The task was to determine the biaxial strain in the (0001) plane that brings the band gap of Si3Ge3N8 (P-6) to 2.771 eV within 0.030 eV. I used PBEsol in GPAW 26.7.0 for this. The calculations can only be carried out at -2, -1, 0, +1 and +2 %, so the answer is limited to these settings.

I began at 0 %, which gave 3.227 eV. Since the value was too high and the direction was not yet known, I made a second run at −2 %, obtaining 3.385 eV. The last step went the wrong way, so the next run was on the other side, at +1 %. It gave 3.011 eV. On a straight line through the two latest runs, the target falls at about +2.9 %. The run at +2 %, the closest available, gave 2.753 eV. With this result the target is met within the tolerance, after four runs.